At which share of W replaced by Mo does the volume per atom of WO2 (P6_3/mmc) reach 11.586 Å³, within 0.010 Å³? Calculations with PBE+D3(BJ) in VASP 6.6.1 are used to find it. The choice of setting is restricted to 0, 25, 50, 75 and 100 %.

Starting at 75 % gives 11.451 Å³. This is below the target. One run does not show which way to go, so a second run is made at 50 %. It gives 11.503 Å³. A straight line through the last two runs reaches the target at about 10 %. The nearest available setting is 0 %, which gives 11.607 Å³. Next is 25 %, between 0 % and 50 %, whose results enclose the target. It gives 11.555 Å³. Between the neighbouring settings 0 % and 25 % the result passes through 11.586 Å³, yet neither is within tolerance. The nearer of the two is 0 %, giving 11.607 Å³. The linear estimate for the target is about 10 %.

All runs described above are listed below in the order in which they were made.

```
share replaced (%),volume per atom (Å³)
75,11.451
50,11.503
0,11.607
25,11.555
```